The question for this part of the work was which of 13 crystals that contain sulfur reaches a minimum direct gap of 0.446 eV, within 0.060 eV. We answered it with HSE06 calculations in VASP 6.6.1, one candidate after another. All calculations start from structures that had previously been relaxed with PBE+D3(BJ).

The mean atomic mass of every candidate is already known and is listed in the table below.

| candidate | structure | mean atomic mass (u) |
|---|---|---|
| Mo4Te2Se5S | Pm | 89 |
| Zr2PtSnS8 | C2/m | 63 |
| Sb2Te2S | R3m | 106 |
| SnS2 | Fd-3m | 61 |
| Ga4Te2SeS | P3m1 | 81 |
| PtSnS4 | P-3m1 | 74 |
| HfS2 | CdI2 type | 81 |
| WMoSeS3 | Pm | 76 |
| Bi2Sb2Te3S3 | C2/m | 114 |
| Pt2SnS6 | P-3m1 | 78 |
| In4Te2SeS | P3m1 | 103 |
| Bi4Te4SeS | C2/m | 146 |
| HfTiS4 | P-3m1 | 59 |

Among crystals that contain sulfur, a higher mean atomic mass has generally gone together with a smaller minimum direct gap in earlier results, so the search was steered accordingly.

We began with Ga4Te2SeS and obtained a minimum direct gap of 1.213 eV. This is too high, so we turned next to a crystal with a higher mean atomic mass, namely Sb2Te2S, whose mean atomic mass is 106 u. It gave 0.666 eV. A straight line through the last two results puts the target at a mean atomic mass of about 116 u. Of the remaining candidates, Bi2Sb2Te3S3 comes nearest with 114 u, and it gave 0.495 eV. The search therefore stopped with this crystal as the one being looked for.